This section determines the share of As replaced by P at which Cu4BiAs3S4 (Pm) attains a volume per atom of 19.1 Å³, within 0.1 Å³, using PBEsol calculations carried out in VASP 6.6.1. Calculations are available at 0, 33.3, 66.7 and 100 % and at no other settings.

We begin at 0 %, where the calculation yields 20.0 Å³. Too high a value from the first run, made at the end of the available range, leaves only one direction open. The next run therefore uses 66.7 % and gives 19.1 Å³. Since this falls within the tolerance, the search is complete.